### Finding the biaxial strain in the (001) plane for a target density in Si3GeSn2 (Imm2)

Target: a density of 4.16 g/cm³ ± 0.01 g/cm³ for Si3GeSn2 (Imm2), by adjusting the biaxial strain in the (001) plane. Calculations: PBE, VASP. The calculations can be run at -2, -1, 0, +1 and +2 % and at no other settings.

At 0 %, the calculation gives 4.26 g/cm³. So far the result is too high. It is known that stretching a crystal usually lowers its density, so +1 % is the next setting to try. It gives 4.21 g/cm³. A linear estimate from the last two points puts the target near +2.0 %. We run at +2 %, the closest setting, and get 4.16 g/cm³. With this result inside the tolerance, the search is complete.